Dependence of the uniaxial stress of InGaZnO4 (R3m) on strain along [1-100] under uniaxial stress

At which strain along [1-100] under uniaxial stress does the uniaxial stress of InGaZnO4 (R3m) come to -2.14 GPa, within a tolerance of 0.20 GPa? This is established through calculations with PBE using VASP 6.6.1. For this purpose, computations are limited to the values -1.5, -0.75, +0.75 and +1.5 %.

The first run, at +0.75 %, gives 1.11 GPa.

It is known that more stretching needs more tensile stress. As the value at this stage is too high, the search proceeds to -1.5 %, which gives -2.22 GPa. The target is thereby reached within the tolerance, and the search closes after two runs.